Finding the share of Sc replaced by Y that gives Sc2InN3 (Pmmm) the wanted volume per atom

Using MACE-MPA-0 in MACE, we look for the share of Sc replaced by Y at which Sc2InN3 (Pmmm) reaches a volume per atom of 13.691 Å³, allowing 0.100 Å³ either way. Only a fixed set of settings is available for runs, namely 0, 25, 50, 75 and 100 %.

The first result, at 25 %, is 12.553 Å³. That falls short of the target. To see which way to go we need a second run, at 75 %, and it gives 13.740 Å³. This is close enough to the target of 13.691 Å³, which ends the search after two runs.